We seek the pressure for which the density of InCuI4 (C2/m) equals 6.140 g/cm³ within 0.060 g/cm³. The calculations are done with r2SCAN+D3(BJ) using VASP. Only the settings 0, 2, 4 and 8 GPa were available for the runs.

The starting point is 0 GPa. It gives 5.666 g/cm³. The value obtained so far is too low. Since pressure raises the density, the search moves to 4 GPa. This run gives 6.469 g/cm³.

Fitting a straight line to the last two runs points to about 2.4 GPa. We take 2 GPa as the nearest option. The result is 6.143 g/cm³. With 6.143 g/cm³ at 2 GPa, the target is met. Three runs were needed in all.